For Si (P6_3/mmc), we want to find the biaxial strain in the (0001) plane at which the density comes to 2.234 g/cm³, within 0.007 g/cm³. We answer this with calculations using PBEsol in VASP. To answer this, we work with a short list of settings: 0, +1.2, +2.4 and +3.6 %. No other settings can be used for the runs.

The first run, at 0 %, gives 2.326 g/cm³.

The value so far is too high. We know that stretching a crystal usually lowers its density, so the next setting should lie on the side this points to. We try +1.2 %, which gives 2.280 g/cm³.

A straight line through the last two runs reaches the target at about +2.4 %. The nearest setting available is +2.4 %, and it gives 2.236 g/cm³.

Because this is within the tolerance, the search is finished after three runs.